**Identifying a crystal with a specified shear modulus among crystals that contain tin**

Which of 16 crystals that contain tin has a shear modulus of 134.0 GPa, within 4.0 GPa? Candidates are calculated one at a time with MACE-MPA-0 in MACE. From earlier calculations, the formation energy of each candidate is known. The values are given in the following table.

| candidate | structure | formation energy (eV/atom) |
|---|---|---|
| Ba2SrSn3O9 | P-3m1 | −2.331 |
| RbSn2As3O12 | R-3 | −1.607 |
| Nb6InSn | Pm-3 | −0.102 |
| TiPtSn2Se8 | C2/m | −0.513 |
| SrAl2SnO6 | P-3m1 | −2.507 |
| TiSi2SnO8 | Immm | −2.538 |
| Ni3Pd3Sn2 | Pmm2 | −0.285 |
| CaSnO3 | cubic perovskite | −2.230 |
| CoNi3Cu2Sn2 | Pm | −0.058 |
| Sn6SeS5 | P-3m1 | −0.407 |
| Si2SnC | I-42d | 0.329 |
| ZnSnO3 | R-3 | −1.669 |
| SiGeSn2O8 | Pm | −1.961 |
| Ca12SiSn3O4 | Im-3m | −1.652 |
| LiAlPtSn | F-43m | −0.518 |
| GeSnTeSe | R3m | −0.270 |

Earlier results for crystals that contain tin show that those with a higher formation energy mostly have a lower shear modulus. This was used to guide the choice.

1. The search begins with Si2SnC, which gives 17.8 GPa.
2. Too low a value calls for a lower formation energy. The next candidate, TiSi2SnO8 with −2.538 eV/atom, gives 135.2 GPa.

The search ends here, as this crystal fits the target. In total, two runs were made.